This search asks which of 10 crystals that contain lithium reaches a Young's modulus of 127 GPa, within 7 GPa. We use PBEsol in VASP 6.6.1 and calculate one candidate at a time. Earlier calculations already give the mean nearest-neighbour distance of each candidate, as listed in the following table.

| candidate | mean nearest-neighbour distance (Å) |
|---|---|
| NaLi3Br4 (Pm-3m) | 2.78 |
| Li5Mg3 (Cmmm) | 2.94 |
| LiZnN (half-Heusler) | 2.10 |
| LiAsSe2 (C2/m) | 2.49 |
| Li2AlPt (F-43m) | 2.60 |
| BaLi2Ta2O7 (I4/mmm) | 2.05 |
| LiNi2P2 (I4/mmm) | 2.32 |
| LiNi3H4 (Pm-3m) | 1.83 |
| Li3TaS4 (P-43m) | 2.36 |
| Na2LiRh3O6 (C2/m) | 2.11 |

A useful guide here comes from earlier results for crystals that contain lithium. In these, a larger mean nearest-neighbour distance is mostly found together with a lower Young's modulus, and we chose candidates accordingly.

The first candidate is LiAsSe2, and its Young's modulus comes out as 47 GPa. The result is below the target. Following the rule of thumb, we turn to a smaller mean nearest-neighbour distance and try Na2LiRh3O6 (2.11 Å), which gives 167 GPa. A linear estimate from the last two results points to a mean nearest-neighbour distance of roughly 2.24 Å. Among the crystals not yet calculated, LiNi2P2 is nearest at 2.32 Å, and we obtain 125 GPa. With this result the crystal meets the requirement, and the search stops.